The question was which of 11 crystals of space group R3m would reach a density of 7.091 g/cm³, to within 0.100 g/cm³. To answer it, the density was calculated for one candidate after another with vdW-DF-cx, using SIESTA. The table below gives the mean atomic mass of every candidate, which was known before the search.

| candidate | mean atomic mass (u) |
|---|---|
| Ge2BiSbTe5 | 124 |
| WTe2 | 146 |
| ZnSnSeS | 74 |
| Si3GeSnC3 | 39 |
| Al5Sb3As2 | 65 |
| Ge2BiSbSe5 | 97 |
| Al2PN | 25 |
| AlCuNCl | 35 |
| Ge2BiSbS5 | 71 |
| BiSbSe3 | 114 |
| In2AsN | 80 |

For crystals of space group R3m, earlier results had shown that a higher mean atomic mass mostly went with a higher density. The next candidate was chosen with this in mind. For the first candidate, Ge2BiSbS5, the density was 5.025 g/cm³. This was too low, so a crystal with a higher mean atomic mass was chosen next: BiSbSe3, whose mean atomic mass was 114 u. It gave 7.066 g/cm³. The result was within the tolerance, so this crystal was the one looked for.